The candidates are 13 crystals of 5 elements. The goal is a Young's modulus of 70.59 GPa, within 9.00 GPa. Each candidate is calculated separately with PBEsol in the unnamed code.

The table below gives the known formation energy of each candidate. The values are taken from earlier calculations.

| candidate | structure | formation energy (eV/atom) |
|---|---|---|
| ZrHfSiGeO8 | I-4 | -2.91 |
| Ge3Sn3Te3Se2S | Cm | -0.26 |
| Ba2Sr3Ta2Nb2O15 | P3m1 | -3.07 |
| AlGa5As3P2N | Pm | -0.28 |
| Ba4ZrHf2TiO12 | I4/mmm | -3.36 |
| Al2Ga2GeSb2Te | C2 | -0.13 |
| BaSrTiNbO6 | Pmmm | -3.11 |
| AlAgSiTe2Se2 | C2 | -0.34 |
| Sc3ZnGaCdO8 | R3m | -2.62 |
| Al2In2SbAsP2 | Pmm2 | -0.25 |
| Sc4Al2GaInN8 | P2/m | -1.25 |
| ZrHfTiGeO8 | P2 | -2.91 |
| Li2AlInSeS3 | P1 | -1.08 |

For crystals of 5 elements, earlier results show a trend. Where the formation energy is higher, the Young's modulus is mostly lower. The choice of candidates follows this trend.

The search begins with AlGa5As3P2N, which gives a Young's modulus of 115.64 GPa.

The value exceeds the target. A crystal with a higher formation energy is chosen next: Al2Ga2GeSb2Te, at -0.13 eV/atom. It gives 74.33 GPa.

With 74.33 GPa, Al2Ga2GeSb2Te meets the target. In total, two runs were made.